**Share of O replaced by N and the lattice parameter a of Si2GeO6 (C2)**

This section asks one question. What share of O replaced by N gives Si2GeO6 (C2) a lattice parameter a of 8.819 Å, within 0.002 Å? Runs with PBE in the unnamed plane-wave code settle it. The available settings are 0, 2.78, 4.17 and 16.67 %. No others can be used.

A first run at 2.78 % gives 8.813 Å. This is too low. One run does not show which way to go. So a second run is made at 16.67 %. It gives 8.850 Å. By a linear estimate from the last two runs, the target lies near 5.0 %. The closest setting is 4.17 %. Its result is 8.819 Å. This matches the target within the tolerance, so the search ends after three runs.